# Finding a crystal with a given Fermi velocity among crystals of the Cu3Au type

Our task is to find a crystal. It should have a Fermi velocity of 11.5 ×10⁵ m/s, within 0.3 ×10⁵ m/s. The candidates are 12 crystals of the Cu3Au type, and we calculate them one by one with LDA (VWN) in FLEUR MaX-R8.1. The structures used here were not relaxed with the same method. They were relaxed beforehand with r2SCAN.

Each candidate has a known mean atomic mass. The following table lists them.

\begin{tabular}{lr}
\hline
candidate & mean atomic mass (u) \\
\hline
TaRh3 & 122 \\
LiAl3 & 22 \\
Pt3Ru & 172 \\
TaRu3 & 121 \\
Cu3Pd & 74 \\
YTl3 & 176 \\
TaIr3 & 189 \\
Mg3Sn & 48 \\
Pt3Sn & 176 \\
Al3Rh & 46 \\
TaPt3 & 192 \\
YAl3 & 42 \\
\hline
\end{tabular}

Earlier work on crystals of the Cu3Au type gives us a hint. If the mean atomic mass is higher, the Fermi velocity is mostly lower. We follow this hint when choosing.

Our first choice is TaPt3. For it we obtain 2.5 ×10⁵ m/s. The value lies below the target. The next candidate should have a lower mean atomic mass. LiAl3 has 22 u, and it gives 11.6 ×10⁵ m/s. This crystal is the one we wanted. The search ends after two runs.